Finding the shear strain between [100] and [010] that gives MoP2 (Cmc2_1) a target mean nearest-neighbour distance

For MoP2 (Cmc2_1), the shear strain between [100] and [010] is varied until the mean nearest-neighbour distance reaches 2.251 Å within 0.001 Å. Each run is an LDA calculation in VASP 6.6.1. The data set covers 0, +1.5, +3 and +4.5 % and no intermediate settings.

A first calculation at 0 % yields 2.258 Å.

A first run at the edge of the range gave a value that was too high. Because settings remain on one side only, +3 % is tried next. It gives 2.251 Å. With the target of 2.251 Å met within the tolerance, the search ends.